This report tracks a search for the biaxial strain in the (001) plane that brings the effective hole mass of NiF2 (rutile) to 6.03 mₑ within 0.02 mₑ, using PBEsol in the unnamed code. Only the settings -1.6, -0.8, 0, +0.8 and +1.6 % are available for runs.

The first result, at 0 %, is 5.78 mₑ. This falls short of the target. To learn the direction, we run at −0.8 % and get 5.60 mₑ. A straight line through the last two results meets the target at about +1.11 %, so we run at the nearest available setting, +0.8 %, and get 5.97 mₑ. The last step went the right way but not far enough, so the next run is at +1.6 %, further on. It gives 6.03 mₑ. The result meets the target of 6.03 mₑ within tolerance, and the search is complete.